### Band gap as a selection criterion for crystals that contain oxygen

The aim is to identify which of 13 crystals that contain oxygen has a band gap of 4.698 eV, within 0.200 eV. The band gap is calculated for one candidate at a time, using PBE+D3(BJ) in VASP. The mean nearest-neighbour distance of each candidate is known from earlier calculations and is listed below.

| candidate | mean nearest-neighbour distance (Å) |
|---|---|
| MgSnO2 (P4/nmm) | 2.06 |
| AsPO4 (Pnma) | 1.59 |
| AlHO2 (Cmc2_1) | 1.45 |
| LaBiS2O (P4/nmm) | 2.52 |
| Li3AgO8 (Amm2) | 1.80 |
| V2CO2 (I-4m2) | 1.82 |
| Si3Sb2O9 (P6_3/m) | 1.69 |
| ZnCdSn2O4 (I4mm) | 2.09 |
| GaAuO2 (P3m1) | 1.96 |
| LiNbO2 (P3m1) | 2.06 |
| ZnSnO2 (Pmm2) | 2.07 |
| SiSn2O2 (I-4m2) | 2.18 |
| KCuH2O2 (C2) | 1.40 |

For crystals that contain oxygen, previous results indicate that the band gap is mostly smaller where the mean nearest-neighbour distance is larger. The next candidate is chosen on this basis.

Starting with Li3AgO8, the result obtained is 0.000 eV. The value lies below the target. The search therefore moves to AlHO2, whose mean nearest-neighbour distance of 1.45 Å is smaller, and obtains 5.470 eV. Fitting a straight line to the last two points gives a mean nearest-neighbour distance of roughly 1.50 Å for the target. Among the candidates left, AsPO4, with 1.59 Å, is closest. Its result is 4.616 eV. With this result the search is complete after three runs. The crystal matches 4.698 eV within the tolerance.